We want the in-plane stress of WMo2 (Fmmm) to be 4.541 GPa, within 0.500 GPa. The question is which biaxial strain in the (100) plane gives this. Calculations with CHGNet 0.3.0 in the chgnet package answer it. Calculations are available only at -2, -1, +1 and +2 %.

First, a run at -2 %. This gives -5.055 GPa.

We have a value that is too low. It is known that more stretching needs more tensile stress. This points to -1 % as the next setting. That run gives -2.474 GPa.

A straight line through the last two runs reaches the target at about +1.7 %. The nearest setting available is +2 %. It gives 4.847 GPa.

This meets the target of 4.541 GPa within the tolerance. The search took three runs.